### Screening crystals that contain molybdenum for a target quasiparticle mass enhancement

Calculations with PBEsol+DMFT in w2dynamics 1.1.5 on the bands of Quantum ESPRESSO 7.5 are used to identify which of 12 crystals that contain molybdenum has a quasiparticle mass enhancement of 1.30, within 0.04. The candidates are treated one at a time. The calculations were performed on structures relaxed beforehand with r2SCAN. The calculations assume a paramagnet at 600 K. Values of the maximum instantaneous d-shell moment, known from earlier calculations, are tabulated below for all candidates.

```
candidate          max. instantaneous moment of a d shell (μB)
Mo2Si (P-62m)                                             1.76
Ca3HfMoO7 (I4mm)                                          1.89
HfMoSi (P-62m)                                            1.76
Ta2WMoN4 (Amm2)                                           1.69
Ta2WMoC4 (Pmm2)                                           1.71
Pt2Mo (I4/mmm)                                            1.82
Ga3WMo2O12 (C2/m)                                         1.58
WMo3N4 (P-6m2)                                            1.70
Sr2MoO4 (I4/mmm)                                          1.85
MoN (WC type)                                             1.70
TiMo3CN3 (P3m1)                                           1.70
W2MoSi6 (Fmmm)                                            1.66
```

For crystals that contain molybdenum, earlier results indicate that the quasiparticle mass enhancement is mostly larger where the maximum instantaneous d-shell moment is larger. The choice of the next candidate follows this.

The first candidate is W2MoSi6, whose quasiparticle mass enhancement comes out as 1.02. This is too low, so a crystal with a larger maximum instantaneous d-shell moment is taken next: Ta2WMoC4, whose maximum instantaneous d-shell moment is 1.71 μB. It gives 1.02. Since the value is too low, a candidate with a larger maximum instantaneous d-shell moment follows, namely Mo2Si with 1.76 μB. The calculation gives 1.12. A straight line through the last two results puts the target at a maximum instantaneous d-shell moment of about 1.85 μB. Of the remaining candidates, Sr2MoO4 comes nearest (1.85 μB), and it gives 2.05. This is too high, so a crystal with a smaller maximum instantaneous d-shell moment is taken next: Pt2Mo, whose maximum instantaneous d-shell moment is 1.82 μB. It gives 1.28. The search is complete, since this crystal meets the target, 1.30.